### Search among crystals of space group Cmmm that contain oxygen for a specified Young's modulus

Target: a Young's modulus of 332 GPa, within 5 GPa, among 9 crystals of space group Cmmm that contain oxygen. Each candidate is calculated in turn with PBE in VASP. Below are the candidates with their mean nearest-neighbour distance, obtained in earlier calculations.

```
candidate	mean nearest-neighbour distance (Å)
NbGaO4	1.992
Mg3GeO4	2.155
HfSiO4	1.862
NbWO4	2.009
LaTaO4	2.066
Ir2RuWO8	1.964
MnSiO4	1.818
IrRu3O8	1.961
LuTaO4	2.028
```

For crystals of space group Cmmm that contain oxygen, earlier results link a larger mean nearest-neighbour distance to a lower Young's modulus in most cases. The choice of candidates follows that trend.

First up is NbWO4, at 314 GPa. That is too low, so a crystal with a smaller mean nearest-neighbour distance is next: NbGaO4, with a mean nearest-neighbour distance of 1.992 Å. It gives 236 GPa. Contrary to the trend, NbGaO4 moves the result away from the target. The search proceeds with mean nearest-neighbour distance as a rough guide only. Since the result falls short, HfSiO4 is chosen for its smaller mean nearest-neighbour distance of 1.862 Å. Result: 334 GPa. Since this crystal fits, the search stops after three runs.